### Solution: choosing the pressure that gives NbO2 (rutile) its wanted lattice parameter c

Question: which pressure gives NbO2 (rutile) a lattice parameter c of 2.8637 Å, within 0.0020 Å? It is answered by runs with r2SCAN in VASP. Results can be obtained for 0, 2, 4, 6 and 8 GPa, and for no other settings.

Run one is made at 0 GPa and gives 2.8914 Å. So far the result is too high, and pressure usually shortens the lattice parameters. This points to 4 GPa as the next setting. It gives 2.8723 Å.

Next comes 6 GPa, the available setting nearest to 5.8 GPa, where a straight line through the last two runs reaches the target. It gives 2.8633 Å. The search therefore ends here, after three runs, with a result close enough to 2.8637 Å.

The table below collects every run from the steps above, in the order they were carried out.

| pressure (GPa) | c (Å) |
|---|---|
| 0 | 2.8914 |
| 4 | 2.8723 |
| 6 | 2.8633 |